# Determination of the strain along [111] under uniaxial stress required for a given mean nearest-neighbour distance of Si (diamond)

This section determines, by calculation with r2SCAN in VASP 6.6.1, the strain along [111] under uniaxial stress that gives Si (diamond) a mean nearest-neighbour distance of 2.342 Å to within 0.001 Å. At settings other than -1, 0, +1 and +2 %, no runs could be done.

Starting at 0 %, one obtains 2.356 Å.

It is known that stretching a crystal usually moves its atoms apart. With the current value too high, the search therefore moves to -1 %, where the result is 2.342 Å.

This lies within the tolerance, and the search ends after two runs.